This search concerns Hf3Al3C5 (P6_3/mmc) and its mean nearest-neighbour distance. The target is 2.1272 Å, with a tolerance of 0.0010 Å. The setting to vary is the pressure, and the runs use PBE in VASP 6.6.1. The available settings are limited to 0, 2, 4 and 6 GPa.

At 0 GPa, the first run gives 2.1342 Å.

The last value was too high. It is known that pressure usually brings the atoms closer together. We therefore try 4 GPa. With this setting the result is 2.1209 Å.

A straight line through the last two runs reaches the target at about 2.1 GPa. The nearest available setting is 2 GPa. It gives 2.1274 Å.

The result falls inside the tolerance. The search is complete.

The runs described above are summarized in the next table. Their order is the order in which they were made.

```
pressure (GPa)  mean nearest-neighbour distance (Å)
0                                            2.1342
4                                            2.1209
2                                            2.1274
```